Target: a band gap of 3.49 eV, within 0.20 eV, from a pool of 14 films that contain bromine. Each run covers one candidate, using PBEsol in GPAW. From earlier calculations, the mean nearest-neighbour distance of every candidate is already known:

```
candidate         crystal structure                               film  mean nearest-neighbour distance (Å)
SiGe2Br(001)                      –  10 Å, H-capped, Br at the surface                                2.338
CaCdAsBr(11-20)               P-6m2                              4.8 Å                                2.681
RbBr(001)                 rock salt                             10.2 Å                                3.403
LiBr(001)                 rock salt                             13.8 Å                                2.659
Rb2CuBr2Cl2(001)               Cmce                             10.7 Å                                2.603
Cs2BrCl(11-20)                 R-3m                              5.0 Å                                3.285
Si2Ge2Br(010)                     –  13 Å, H-capped, Br at the surface                                2.333
PbBr2(100)                   rutile                             17.6 Å                                2.928
SiGe3Br(010)                      –  13 Å, H-capped, Br at the surface                                2.370
RbAg2Br3(001)                     –            10 Å, Ag at the surface                                2.921
Rb2SnBr6(111)                 Fm-3m                             12.3 Å                                2.840
CsRbSiI5Br(010)                Imm2                              4.0 Å                                2.839
Si3GeBr(010)                      –  13 Å, H-capped, Br at the surface                                2.322
Cs2NaBr3(11-20)               P-3m1                              9.5 Å                                3.191
```

For films that contain bromine, earlier results mostly pair a larger mean nearest-neighbour distance with a larger band gap. Candidates are picked with this in mind. The first candidate is Rb2CuBr2Cl2(001), with a band gap of 0.29 eV. Since the result falls short, the next pick has a larger mean nearest-neighbour distance: Cs2BrCl(11-20) at 3.285 Å, yielding 4.27 eV. The linear estimate from the last two results is a mean nearest-neighbour distance of about 3.151 Å. Cs2NaBr3(11-20), with 3.191 Å, is nearest among those left and gives 3.87 eV. The value lies above the target. Next is PbBr2(100), whose mean nearest-neighbour distance of 2.928 Å is smaller, and it gives 2.47 eV. In short, no crystal was found for the target of 3.49 eV after four runs. Judging by the results and the search rule, the mean nearest-neighbour distance should lie between 2.928 Å and 3.191 Å, and no candidate left untried lies there. The closest so far is Cs2NaBr3(11-20)'s 3.87 eV.